### Search for a given minimum optical phonon frequency among crystals that contain silicon

Among 14 crystals that contain silicon, one with a minimum optical phonon frequency of 256 cm⁻¹, within 8 cm⁻¹, was sought. Candidates were calculated one after another with HSE06, using the unnamed code. The mean atomic mass was already known for each candidate and is listed below.

| candidate | mean atomic mass (u) |
|---|---|
| Nb2NiSi2 (Immm) | 60.1 |
| VCo2Si2 (I4/mmm) | 45.0 |
| SiSnP2 (I-42d) | 52.2 |
| Hf2SiGeO8 (I-4m2) | 48.8 |
| LaZnSi (P6_3/mmc) | 77.5 |
| NbMoSi4 (C2/m) | 50.2 |
| PdSi2 (fluorite) | 54.2 |
| PtSiGe (half-Heusler) | 98.6 |
| CdSiAs2 (I-42d) | 72.6 |
| CoSi2 (fluorite) | 38.4 |
| NbSi2 (Fddd) | 49.7 |
| Pd3RuSi8 (Pm-3m) | 53.8 |
| Lu2CdSiO6 (R-3) | 58.6 |
| ZrNi6Si4 (P-6m2) | 50.5 |

The choice of candidates followed earlier results for crystals that contain silicon, in which a higher mean atomic mass mostly came with a lower minimum optical phonon frequency.

1. The calculation for CoSi2, the starting candidate, gave 341 cm⁻¹.
2. The value lay above the target, so PdSi2, with a higher mean atomic mass (54.2 u), followed. It gave 251 cm⁻¹.

This was the crystal sought, and the search ended after two runs.